The task is to find the biaxial strain in the (111) plane at which K2ReBr6 (Fm-3m) has a density of 4.06 g/cm³. A result within 0.01 g/cm³ counts. We use MACE-MPA-0 in MACE 0.3.16. Our choice is limited to -2, -1, 0, +1 and +2 %. Any other setting is outside what we can compute.

We begin with a run at 0 %. It returns 4.01 g/cm³. So far the value is too low. Since stretching a crystal usually lowers its density, the search moves to -2 %. That run gives 4.12 g/cm³. Fit a straight line to the last two points. The target falls at roughly -0.9 %. So we run at -1 %, the nearest setting. We get 4.06 g/cm³. That is within the tolerance, so the search ends.